Sought is the biaxial strain in the (010) plane that brings the minimum direct gap of Sb2Se3 (Pnma) to 0.839 eV, to within 0.004 eV, as calculated with optB88-vdW in VASP. All structures come from an earlier relaxation with HSE06+D3, a different method. Only the following settings are available: -3, -2, -1 and 0 %.

A first calculation at -3 % yields 0.814 eV. Result of the first run: too low, at an extreme setting. That leaves the settings on one side only. Next: -1 %, which gives 0.860 eV. Drawing a straight line through the last two results puts the target at about -1.9 %, so -2 % is run next and gives 0.837 eV. That result is close enough to the target of 0.839 eV, and the search stops after three runs.